You wanted to know what pressure brings the minimum direct gap of HfTiSiSnO8 (I-4m2) to 3.10 eV, give or take 0.02 eV. I ran PBEsol calculations in the unnamed plane-wave code to find out. I should mention that I'm limited to 0, 4, 8, 12 and 16 GPa, and runs at any other setting aren't possible.

Starting at 16 GPa, I obtained 3.20 eV. The first run used a setting at one end of the range, and its result was too high. That leaves only the settings on one side, so I tried 8 GPa next, which gave 3.04 eV. Fitting a straight line to the last two runs points to about 11.0 GPa. The run at 12 GPa, as close to that as the settings allow, gave 3.13 eV. None of the available settings gets within the tolerance. The target of 3.10 eV sits between the results for 8 GPa and 12 GPa, adjacent settings, and the better of them is 12 GPa with 3.13 eV. A linear interpolation suggests the target would be reached at about 10.7 GPa.